Finding the pressure that gives Nb2PbBi2O9 (I4/mmm) its target lattice parameter c

This memo tracks a search: for Nb2PbBi2O9 (I4/mmm), what pressure brings the lattice parameter c to 23.0969 Å within 0.0900 Å? Each run uses PET-OMAD-S+D3(BJ) in UPET. We can run the calculations at 0, 4, 8 and 16 GPa and at no other settings.

At 0 GPa, the first result is 24.1048 Å. So far the result is too high. We know that pressure usually shortens the lattice parameters, so that points to 4 GPa as the next setting. It gives 23.5631 Å. The straight line through the two most recent runs hits the target around 7.4 GPa. At 8 GPa, the nearest available setting, we get 23.1073 Å. That is inside the tolerance, so the search stops here after three runs.

Here is the full list of runs described above, in order:

<table>
<tr><th>pressure (GPa)</th><th>c (Å)</th></tr>
<tr><td>0</td><td>24.1048</td></tr>
<tr><td>4</td><td>23.5631</td></tr>
<tr><td>8</td><td>23.1073</td></tr>
</table>